Which of the crystals of the WC type has the minimum optical phonon frequency we need

Goal: find, among 15 crystals of the WC type, a crystal whose minimum optical phonon frequency is 193.40 cm⁻¹ give or take 20.00 cm⁻¹. Method: PET-MAD-S 1.6, code: UPET 0.3.1, one crystal per run. Earlier calculations give the mean nearest-neighbour distance for each candidate, as listed below.

```
candidate  mean nearest-neighbour distance (Å)
AlRu                                      2.56
MoP                                       2.46
TiCu                                      2.70
MoC                                       2.19
AlCu                                      2.57
ZrHf                                      3.17
TaAs                                      2.62
CuIr                                      2.63
InAg                                      2.95
TaC                                       2.27
CrN                                       2.02
YZr                                       3.34
NbN                                       2.24
WC                                        2.21
WP                                        2.46
```

For crystals of the WC type, earlier results show a minimum optical phonon frequency that is mostly lower where the mean nearest-neighbour distance is larger. We let this guide which candidate to try.

We begin with YZr and obtain 94.71 cm⁻¹. The result is below the target. We move to a smaller mean nearest-neighbour distance and pick InAg (2.95 Å), which gives 70.40 cm⁻¹. This goes against our rule of thumb: InAg took us away from the target. So the mean nearest-neighbour distance is only a rough guide, and the search goes on. To bring the value up we choose a smaller mean nearest-neighbour distance: CuIr has 2.63 Å and gives 111.53 cm⁻¹. That is too low, so next we take a crystal with a smaller mean nearest-neighbour distance: MoP, whose mean nearest-neighbour distance is 2.46 Å. It gives 342.44 cm⁻¹. The linear estimate says a mean nearest-neighbour distance of about 2.57 Å. We pick AlCu, whose mean nearest-neighbour distance of 2.57 Å is the closest available, and obtain 182.01 cm⁻¹. This is close enough to the target of 193.40 cm⁻¹, and the search ends with this crystal after five runs.